## CaF2 (fluorite): setting the band gap by biaxial strain in the (001) plane

The question is which biaxial strain in the (001) plane brings the band gap of CaF2 (fluorite) to 10.201 eV, within 0.040 eV. Calculations with G0W0@PBEsol in VASP answer it. Before these calculations, each structure was relaxed with PBEsol. The available settings are 0, +1.5, +3 and +4.5 %. No others can be run.

The first run, at 0 %, gives 10.659 eV.

The first setting lay at the edge of the range. The resulting value was too high. The search could only continue in one direction. It continued with +3 %. The value there is 10.203 eV. This meets the target of 10.201 eV within the tolerance. The search stops after two runs.